Here we search for the biaxial strain in the (001) plane that gives Zr3HfO8 (Amm2) a density of 7.15 g/cm³, to within 0.01 g/cm³. The calculations are done with PBE, using VASP 6.6.1. Before we look for an answer, keep in mind that calculations can only be run at a fixed set of settings, namely -1.5, -1, -0.5 and 0 %.

The first run, at 0 %, gives 7.00 g/cm³. At this point the result is too low. Here a basic fact helps us: stretching a crystal usually lowers its density. Following it, we choose -1 % for the next run and obtain 7.11 g/cm³.

A straight line through the last two runs reaches the target at about -1.36 %. The nearest setting available is -1.5 %, and it gives 7.17 g/cm³. The search stops here with no match. A straight line between the results for -1.5 % and -1 % reaches 7.15 g/cm³ at about -1.33 %, but those two neighbouring settings are the nearest we can use, and neither result is within the tolerance. The closer one is -1.5 %, at 7.17 g/cm³.

The following table gathers the runs we have just walked through, from first to last.

\begin{tabular}{lr}
\hline
strain (\%) & density (g/cm³) \\
\hline
0 & 7.00 \\
-1 & 7.11 \\
-1.5 & 7.17 \\
\hline
\end{tabular}